This section searches 15 crystals of three elements for one with a formation energy of -2.119 eV/atom, to within 0.080 eV/atom. Candidates are calculated one at a time with PBE+U in VASP. Earlier calculations provide the volume per atom of each candidate, and the table below summarises them.

\begin{tabular}{lrr}
\hline
candidate & structure & volume per atom (Å³) \\
\hline
EuGeN2 & Cmce & 15.4 \\
Eu3Mg3Sb4 & I-43d & 29.9 \\
GdEr2Al2 & Pnnm & 25.7 \\
EuInRh & Pnma & 23.7 \\
TiCoO3 & R-3 & 10.6 \\
Al2Co2O5 & P6\_3/mmc & 10.5 \\
MnIn3F6 & P4/mnc & 17.4 \\
Gd2Zn2Cu5 & R-3m & 16.6 \\
Cr3Cu2O7 & P2\_1/m & 11.0 \\
V2GeO4 & I2\_12\_12\_1 & 11.4 \\
Eu2NiP3 & Pnma & 21.4 \\
Eu5Au2Bi & I4/mcm & 33.6 \\
Gd3Rh5B2 & P4/mbm & 16.2 \\
Mg2Cr3O8 & P6\_3mc & 10.8 \\
Fe2Mo2O7 & Fdd2 & 14.0 \\
\hline
\end{tabular}

The choice was guided by a trend seen in earlier results for crystals of three elements, namely that a larger volume per atom mostly comes with a higher formation energy.

Starting with EuInRh, the calculated formation energy is -0.503 eV/atom. Since the result lies above the target, the next candidate should have a smaller volume per atom. This is Al2Co2O5, with 10.5 Å³, and its calculation gives -2.394 eV/atom. The last two results define a straight line that reaches the target at a volume per atom of about 12.4 Å³. Of the candidates not yet calculated, V2GeO4 (11.4 Å³) is closest, and its result is -2.172 eV/atom. With this result the search is complete: this crystal is the one that was looked for, and it took three runs to find it.